## A target volume per atom among crystals that contain sulfur

We have 9 crystals that contain sulfur and want one whose volume per atom is 20.0 Å³, plus or minus 0.4 Å³. One candidate at a time, we calculate it with r2SCAN in the unnamed plane-wave code. Here's the mean atomic mass of each candidate, known before we start.

```
candidate           mean atomic mass (u)
Ta2S5 (C2/c)                        74.6
Zn3Te2S (P3m1)                      80.6
Na4SeSO8 (F222)                     23.6
Cu3PS4 (Pmn2_1)                     43.7
LaSc2S4Cl (P4/mmm)                  49.1
Mg2SnPbS4 (Cmmm)                    62.8
ZnCd2SeS2 (Imm2)                    72.2
Na2Cu4S3 (C2/m)                     44.0
Ag2SO3 (P2_1/c)                     49.3
```

So for crystals that contain sulfur, the earlier results suggest a rule: when the mean atomic mass is higher, the volume per atom is mostly larger too. We use that to pick candidates.

1. We start with LaSc2S4Cl, and its volume per atom comes out at 28.7 Å³.
2. Since that's too high, we look for a lower mean atomic mass. For Na4SeSO8 the mean atomic mass is 23.6 u, and the result is 13.2 Å³.
3. We're under the target, so the next candidate should have a higher mean atomic mass. Na2Cu4S3 has 44.0 u, and it comes out at 16.3 Å³.

So where does that leave us? Going by the results so far and the rule we used to steer the search, the crystal we want should have a mean atomic mass somewhere between 44.0 u and 49.1 u. None of the candidates we haven't tried yet falls in that window. The closest we got was Na2Cu4S3, at 16.3 Å³, so after three runs this is where the search ends without a match.